The question is at which biaxial strain in its plane the minimum direct gap of Pt2Se3S (single layer) comes to 1.20 eV, within 0.05 eV. It is settled by PBE calculations run in Quantum ESPRESSO 7.5. Runs are possible only at 0, +1.2, +2.4 and +4.8 %.

Run one is at 0 % and gives 1.53 eV.

Result too high at the extreme setting used first. Only one side is left to try, starting with +2.4 %: 1.31 eV.

Right direction, but too short a step. Going further, to +4.8 %, gives 1.07 eV.

No setting meets the target of 1.20 eV. The results of +2.4 % and +4.8 %, neighbouring settings, lie on either side of it, but neither is within the tolerance. Closest is +2.4 %, with 1.31 eV. A straight line between the two results reaches 1.20 eV at about +3.5 %.